### Which of the films that contain aluminium has the wanted minimum direct gap?

I searched 10 films that contain aluminium for one with a minimum direct gap of 1.2 eV, allowing 0.1 eV either way. The minimum direct gap of each candidate came from a separate PBE calculation in VASP. The table below lists the mean nearest-neighbour distance for each candidate, as known from earlier calculations.

| candidate | crystal structure | film | mean nearest-neighbour distance (Å) |
|---|---|---|---|
| ScAlN2(11-20) | P3m1 | 6.7 Å | 1.8978 |
| Al2O3(010) | Pnnm | 14.6 Å | 1.7247 |
| AlGaPN(11-20) | P3m1 | 8.9 Å | 1.9987 |
| Al4GaAs4P(11-20) | R3m | 6.0 Å | 2.4339 |
| Al4SbAs3(010) | Cm | 6.2 Å | 2.4945 |
| AlInO3(11-20) | R3c | 7.8 Å | 1.9144 |
| AlAs(10-10) | wurtzite | 10.5 Å | 2.4423 |
| AlPO4(001) | P2_1 | 13.5 Å | 1.5748 |
| Al5AsP4(11-20) | R3m | 5.9 Å | 2.3644 |
| Al4AsP3(010) | Cm | 7.9 Å | 2.3609 |

Among films that contain aluminium, a larger mean nearest-neighbour distance has mostly gone with a smaller minimum direct gap in earlier results. I used that to guide the choice.

1. Starting with AlPO4(001), the calculated minimum direct gap is 4.5 eV.
2. This is more than the target, which points toward a larger mean nearest-neighbour distance. Al4GaAs4P(11-20), with 2.4339 Å, gives 0.4 eV.
3. Drawing a straight line through the last two points, the target should lie near a mean nearest-neighbour distance of 2.2663 Å. The closest remaining candidate is Al4AsP3(010) at 2.3609 Å, which gives 1.5 eV.
4. A linear estimate from the last two runs gives a mean nearest-neighbour distance of roughly 2.3808 Å. The nearest crystal still available is Al5AsP4(11-20) (2.3644 Å), with a result of 0.4 eV.

So the search ends here with no hit. It is worth seeing how that conclusion is reached. The results and the guiding rule together say the wanted crystal should have a mean nearest-neighbour distance between 2.3609 Å and 2.3644 Å, and when I checked the candidates we had not run yet, none of them fell between those values. The closest result was Al4AsP3(010)'s, at 1.5 eV.